The question was at which biaxial strain in the (001) plane the minimum optical phonon frequency of ZrCd2 (I4/mmm) would be 97.3 cm⁻¹, with a tolerance of 0.5 cm⁻¹. It was answered by runs with PBEsol in VASP. At no setting other than -3, -1.5, 0, +1.5 and +3 % was a run possible.

The first run, at −1.5 %, gave 93.2 cm⁻¹. The value lay below the target. Since a single run gave no direction, a second was made at 0 %, giving 96.0 cm⁻¹.

The result had moved toward the target without reaching it, so +3 %, further in the same direction, was tried next and gave 100.2 cm⁻¹. From the last two runs, a linear estimate placed the target at roughly +0.9 %. The nearest setting available was +1.5 %, which gave 98.4 cm⁻¹. The search ended without a matching setting. Between 0 % and +1.5 %, which were adjacent, the results bracketed 97.3 cm⁻¹ without either lying within the tolerance. The nearest value, 98.4 cm⁻¹, belonged to +1.5 %. A straight line through both results crossed 97.3 cm⁻¹ near +0.8 %.